### Tuning the band gap of ScAlGa2O6 (R3) by strain along [11-20] under uniaxial stress

This search finds the strain along [11-20] under uniaxial stress for which ScAlGa2O6 (R3) reaches a band gap of 3.722 eV, with a tolerance of 0.005 eV. Runs use LDA in SIESTA. All structures had been relaxed with PBE before these calculations. The answer must come from runs at -1, -0.5, 0, +0.5 and +1 %, since these are the only settings that can be computed.

The first run, at 0 %, gives 3.707 eV. The value is below target. To find the direction, the next run is at +1 %: 3.645 eV. The step moved away from the target, so -0.5 % is tried instead: 3.723 eV. With this result inside the tolerance, the search ends. It took three runs.